At which pressure does the volume per atom of ZrHfW2Mo2 (Imm2) reach 17.637 Å³, give or take 0.040 Å³? Calculations with r2SCAN in VASP can answer that. Results can be obtained for 0, 3, 6 and 9 GPa and nothing in between.

To begin with, a run at 0 GPa gives 18.240 Å³. The value so far is too high. Since pressure lowers the volume per atom, the next setting to try is 6 GPa, which gives 17.765 Å³. The last two runs, joined by a straight line, reach the target at roughly 7.6 GPa. So the next run is at 9 GPa, the nearest setting available, giving 17.548 Å³. No setting hits the target. The target of 17.637 Å³ lies between the results for 6 GPa and 9 GPa, two neighbouring settings, yet neither comes within the tolerance. The closest is 9 GPa, at 17.548 Å³. A straight line between the two results would reach the target at about 7.8 GPa.